# NbSi7C8 (P3m1): finding the right biaxial strain in the (0001) plane for a target mean nearest-neighbour distance

So for NbSi7C8 (P3m1), we're looking for the biaxial strain in the (0001) plane where the mean nearest-neighbour distance comes out at 1.884 Å, within 0.001 Å. The runs are PET-MAD-S 1.6, done in UPET. The choices are -1.5, 0, +1.5 and +3 %. Those are the only settings we can run.

We start at 0 %. That gives 1.903 Å. So far the value is too high. We know that stretching a crystal usually moves its atoms apart. So the next setting is -1.5 %. It gives 1.884 Å. This one is within the tolerance. So we are finished. It took two runs.